I searched for the thickness of a film with (110) faces at which the calculated mean nearest-neighbour distance of ZnS (zinc blende) equals 2.265 Å within 0.003 Å. All runs used PET-OMAD-S in UPET. Only a fixed set of settings could be run, namely 3.8, 7.6, 11.4 and 15.1 Å.

A first run at 15.1 Å resulted in 2.289 Å. Since the first result, taken at the outermost setting, was too high, only one direction was left to explore. The next run used 11.4 Å and returned 2.280 Å.

The change was in the right direction but too small. A run at 3.8 Å gave 2.239 Å. Because the target lies between the results for 3.8 Å and 11.4 Å, the next setting was 7.6 Å, giving 2.265 Å. This is within the tolerance, so the search ended there after four runs.